The question was which of 15 crystals of space group Fm-3m that contain hydrogen would reach a density of 8.211 g/cm³, to within 0.200 g/cm³. To answer it, the density was calculated for one candidate after another with PBE, using the unnamed plane-wave code.

Before the search began, the mean atomic mass of each candidate was known. It is given below.

```
candidate  mean atomic mass (u)
MoH3                      24.74
Ti8H                      42.66
Nb8H                      82.70
Mg2OsH6                   27.21
CaH8                       5.35
CaHfH6                    28.08
HgH3                      50.90
Zn8H                      58.23
SnH2                      40.24
TiH4                      10.38
BaRhH6                    30.79
Ga3H                      52.54
Mg2ZrH6                   16.21
Ga2SnH6                   29.36
LaH3                      35.48
```

For crystals of space group Fm-3m that contain hydrogen, earlier results had shown that a higher mean atomic mass mostly went with a higher density. The next candidate was chosen with this in mind.

The first calculation was for Ti8H, and the result was 4.538 g/cm³. Because the result was too low, the search turned to a higher mean atomic mass. Zn8H, with a mean atomic mass of 58.23 u, gave 6.877 g/cm³. The value was too low. The next candidate therefore had a higher mean atomic mass: Nb8H, with 82.70 u, which gave 8.111 g/cm³. This matched the target of 8.211 g/cm³, and the search was stopped.